Target: a band gap of 1.145 eV for AlGa5As2P4 (Cm), tolerance 0.020 eV. Variable: biaxial strain in the (100) plane. Calculations: PBEsol+SOC in GPAW 26.7.0. The crystal structures were relaxed beforehand with a different method, PBEsol. The set of permitted settings is -4.5, -3, -1.5 and 0 %. Runs outside this set are not possible.

A first calculation at −3 % returns 0.983 eV.

The value is too low, and the direction of change is not yet known. A second run at 0 % gives 1.298 eV.

From a straight line through the two latest results, the target falls at roughly −1.5 %. The closest available setting is −1.5 %. It yields 1.153 eV.

The target of 1.145 eV is met within tolerance, and the search stops here.